Here the candidates are 15 crystals of space group Im-3m, and the target is an elastic constant C12 of 120 GPa within 7 GPa. We compute it with PET-MAD-S 1.6 in UPET for one crystal at a time.

Before starting, it helps to collect what earlier calculations tell us about the volume per atom of each candidate:

| candidate | volume per atom (Å³) |
|---|---|
| Li7Mg | 21.1 |
| Ti3W5 | 16.0 |
| Ta3W5 | 16.6 |
| V3W5 | 15.0 |
| Ga3Ir4Si | 13.6 |
| Li3Mg5 | 20.8 |
| Ta7Nb | 18.2 |
| LiMg7 | 22.0 |
| Cs3RbF4 | 23.1 |
| Cs3RbCl4 | 34.5 |
| Cs3RbBr4 | 39.4 |
| Ti7Nb | 17.4 |
| Nb3W5 | 16.7 |
| ZrV3Rh12 | 13.9 |
| Lu3ScAg4 | 21.5 |

Among crystals of space group Im-3m, a larger volume per atom has so far mostly gone with a lower elastic constant C12. This guides the choice of the next candidate.

We start with Nb3W5 and obtain 130 GPa. The value exceeds the target, so Ti7Nb, with a larger volume per atom of 17.4 Å³, comes next and gives 113 GPa. So this is the crystal we were looking for.